Here it is shown how the biaxial strain in the (001) plane can be found at which the strain normal to the plane of Cd2TeSe (Cm) equals -0.935 % to within 0.200 %. Each run is a calculation with PBEsol in the unnamed plane-wave code. Calculations can be run only at the following settings: -2, -1, +1 and +2 %.

A value of 0.848 % is found in the first run, which is made at -1 %.

So far the result is too high. It is known that a crystal that is stretched in a plane usually gets thinner across it. Accordingly, +1 % is tried next, and -0.839 % is obtained. This is within the tolerance, so the search is complete.